**Crystals that contain cerium with a given longitudinal speed of sound**

Target: a longitudinal speed of sound of 4.47 km/s (within 0.10 km/s) among 13 crystals that contain cerium. Candidates are calculated one at a time with MACE-MPA-0 using MACE 0.3.16. The following values of mean nearest-neighbour distance come from earlier calculations on the candidates.

```
candidate      structure  mean nearest-neighbour distance (Å)
Ce2CoO4           I4/mmm                                2.088
CeB6               Pm-3m                                1.833
Ce2HfO6             Immm                                2.254
LaCeAu2Bi2Sb2       Pmm2                                3.114
Ce2AlRuO6         P4/mmm                                2.050
LaCeO3              P3m1                                2.411
CeNi4Ge             Cmmm                                2.502
Ce2CuO4           I4/mmm                                2.198
CeNO4               Cmcm                                1.565
Ce2LuYO6              Pm                                2.288
CeCu2BiSe2O2        P4mm                                2.434
Ce2AsP              R-3m                                2.922
CeS            rock salt                                2.849
```

In earlier results for crystals that contain cerium, those whose mean nearest-neighbour distance is larger mostly have a lower longitudinal speed of sound. The selection follows this rule, restricted to crystals that contain cerium.

1. The first candidate is Ce2AlRuO6, with a longitudinal speed of sound of 6.27 km/s.
2. The result exceeds the target. Next is CeS, whose mean nearest-neighbour distance is larger at 2.849 Å, and it gives 4.60 km/s.
3. The last two results, joined by a straight line, point to a mean nearest-neighbour distance of about 2.911 Å. Of the remaining crystals, Ce2AsP (2.922 Å) is nearest, with 4.47 km/s.

This crystal is the one that was looked for. No further candidates are checked.